At which share of N replaced by P does the volume per atom of GeN2 (Pa-3) reach 12.30 Å³, within 0.50 Å³? This is answered by calculations with r2SCAN in GPAW. Within this protocol, a run can be made at each of 0, 25, 62.5, 87.5 and 100 %, and at no setting outside this list.

A first calculation at 87.5 % returns 16.60 Å³.

Since the result is too high and the direction of change is not yet known, a second setting, 25 %, is tested. It gives 12.21 Å³. The deviation from the target is now within the tolerance. The search therefore ends after two runs.